### Screening of films that contain antimony for minimum direct gap

This memo describes a search among 10 films that contain antimony for one with a minimum direct gap of 1.97 eV, within 0.08 eV. Candidates are calculated one by one with PBEsol in Quantum ESPRESSO. The candidates and their mean nearest-neighbour distance, as obtained in earlier calculations, are listed in the table below.

```
candidate	crystal structure	film	mean nearest-neighbour distance (Å)
In2SbAs(010)	Cm	6.7 Å	2.68
NaSbO3(11-20)	R-3	8.0 Å	2.02
Li2NbSbO6(11-20)	R-3	5.1 Å	1.91
Ga2In3SbAs4(100)	Imm2	8.5 Å	2.54
Sb2PClO(100)	P4/nmm	7.8 Å	2.39
In2SbP(110)	–	8 Å, Sb at the surface	2.57
KSbO3(11-20)	R-3	10.8 Å	2.10
GaInSbAs(11-20)	P3m1	4.3 Å	2.50
GaInSbN(11-20)	P3m1	7.7 Å	2.13
TlSn2SbO6(010)	Amm2	8.6 Å	2.05
```

Within films that contain antimony, earlier results show a smaller minimum direct gap for most of those with a larger mean nearest-neighbour distance. This serves as a guide in choosing among the candidates.

1. The search begins with GaInSbAs(11-20). Its minimum direct gap is calculated as 1.49 eV.
2. To raise the result, the next crystal has a smaller mean nearest-neighbour distance: Sb2PClO(100), at 2.39 Å. Its calculation gives 0.64 eV.
3. Against the expected tendency, Sb2PClO(100) gives a result further from the target. The mean nearest-neighbour distance evidently does not determine the outcome on its own, and the search proceeds. With the result too low, a candidate with a smaller mean nearest-neighbour distance is selected, namely NaSbO3(11-20) at 2.02 Å. It yields 1.95 eV.

This is the crystal that was sought, and the search ends.